This search looks for the thickness of a film with (100) faces at which the density of states near the Fermi level of RuB2 (Pmmn) equals 0.362 states/eV per atom, to within 0.005 states/eV per atom. All runs are done with r2SCAN+rVV10 in VASP. Before these calculations, the structures had been relaxed with r2SCAN. A run can be set up at 4.3, 5.7, 7.1 and 8.6 Å, but not at any other setting.

A first run at 7.1 Å gives 0.298 states/eV per atom. That is too low. One run does not show which way to go, so a second run is made at 8.6 Å. It gives 0.272 states/eV per atom.

The direction was wrong. Going to the other side, at 5.7 Å, the calculation gives 0.333 states/eV per atom. The last step went the right way but not far enough. The next run, further on at 4.3 Å, gives 0.364 states/eV per atom. That meets the target within the tolerance, so the search finishes with four runs.